## AlGa3O6 (R3): reaching a target density by varying the share of Ga replaced by Ti

For AlGa3O6 (R3), we look for the share of Ga replaced by Ti that brings the density to 4.492 g/cm³, allowing a tolerance of 0.070 g/cm³. Each run is a MACE-MPA-0 calculation in MACE 0.3.16. Only the following settings can be computed: 0, 33.3, 66.7 and 100 %.

Our starting point is 100 %. There the result is 4.358 g/cm³. Since the first run sat at an extreme setting and gave too low a value, only one direction is left to search. The next run used 66.7 %. It gave 4.731 g/cm³. Between 66.7 % and 100 % there is no further setting to try, and the target of 4.492 g/cm³ sits between their results without either one being close enough. We therefore report 100 %, whose result of 4.358 g/cm³ is the closer one. If the value changed linearly between the two, the target would be reached at about 88 %.